## Searching among crystals of space group P4/nmm for a target effective hole mass

The question is which of 13 crystals of space group P4/nmm reaches an effective hole mass of 1.214 mₑ, to within 0.040 mₑ. Each candidate is calculated in turn using PBE in VASP 6.6.1.

Earlier calculations give the following values of minimum direct gap for the candidates.

| candidate | minimum direct gap (eV) |
|---|---|
| LuHS | 0.44 |
| LiMgP | 1.77 |
| LaCuTeO | 1.23 |
| BaCdSbF | 0.31 |
| BiClO | 3.03 |
| YInN2 | 0.81 |
| SrAgSeBr | 0.72 |
| LiPbOF | 2.65 |
| NaAgTe | 0.41 |
| PbClF | 3.46 |
| NaCuTe | 0.61 |
| BaBrF | 4.86 |
| YClO | 5.12 |

For crystals of space group P4/nmm, earlier results show that a larger minimum direct gap mostly goes with a larger effective hole mass, and the choice of candidates followed this trend.

We start with NaCuTe, which gives an effective hole mass of 0.242 mₑ. The value lies below the target. The next candidate, BaBrF, has a larger minimum direct gap of 4.86 eV and gives 1.193 mₑ. This crystal is therefore the one the search was looking for.